Finding the strain along [11-20] under uniaxial stress that sets the volume per atom of Ca3Zn6BiAs3P2 (P31m)

This search looks for the strain along [11-20] under uniaxial stress at which the volume per atom of Ca3Zn6BiAs3P2 (P31m) comes to 21.59 Å³, within 0.02 Å³. Each run uses PBE in VASP 6.6.1. Only the values -1.6, -0.8, 0, +0.8 and +1.6 % can be sampled in the calculations.

The first run, at 0 %, gives 21.77 Å³. The value is too high at this point. We moved to −1.6 %, since stretching a crystal usually gives it more volume. The new value is 21.59 Å³. This meets the target of 21.59 Å³ within the tolerance. The search ends.